## Search for a target density among crystals of space group Cmmm

Among 9 crystals of space group Cmmm, one with a density of 5.530 g/cm³ within 0.300 g/cm³ is sought. Each candidate is calculated separately using rSCAN in VASP. For all candidates the mean atomic mass is known in advance. The values are:

```
candidate,mean atomic mass (u)
W2SiGe,117.10
NaLiTa2O6,48.78
HfSi,103.29
Cu3Rh,73.39
HfSnO4,60.20
KLiTa2O6,50.39
VInO4,38.29
TaMo,138.45
ScAlIn2N4,44.70
```

Among crystals of space group Cmmm, a higher mean atomic mass has mostly gone together with a higher density in earlier results, and the choice was made accordingly. Cu3Rh is calculated first. Its density is 9.995 g/cm³. Since the value is too high, the next candidate should have a lower mean atomic mass. VInO4 (38.29 u) is chosen and gives 5.664 g/cm³. The result matches the target of 5.530 g/cm³, so this is the crystal sought. The search took two runs.